A target formation energy among crystals that contain indium

A formation energy of -1.2860 eV/atom, within 0.1000 eV/atom, is wanted from one of 14 crystals that contain indium. Calculations with LDA in SIESTA test the candidates one after another.

Earlier calculations give the mean nearest-neighbour distance of each candidate:

```
candidate     structure  mean nearest-neighbour distance (Å)
ZnInBiTe            R3m                               2.7282
Al2In4Sb4PN       P-4m2                               2.5316
InCoNiCu          F-43m                               2.5312
ScZn3InO6           R3m                               1.9665
AlGaIn4As3P3         Cm                               2.4672
Al3In2As3P2         R3m                               2.4467
InAu3Sb            P2/m                               2.7748
In4Au              Ccce                               2.8197
Ga2In3As3P2         R3m                               2.4769
InAgSn2           P-6m2                               2.8465
KInSeO             Pmm2                               2.3328
InAgS2              R3m                               2.4848
YSc2InN4          I-4m2                               2.2220
YInGe2O7             C2                               1.8352
```

Among crystals that contain indium, those with a larger mean nearest-neighbour distance mostly have a higher formation energy, according to earlier results. The search follows this.

We start with YSc2InN4, which gives -1.8600 eV/atom. This lies below the target. We move to a larger mean nearest-neighbour distance and pick Al3In2As3P2 (2.4467 Å). It gives -0.3799 eV/atom. Assuming a straight line through the last two results, the target lies at a mean nearest-neighbour distance of about 2.3091 Å. We pick KInSeO, whose mean nearest-neighbour distance of 2.3328 Å is closest, and get -1.2166 eV/atom. The target was -1.2860 eV/atom, and this crystal meets it. We stop after three runs.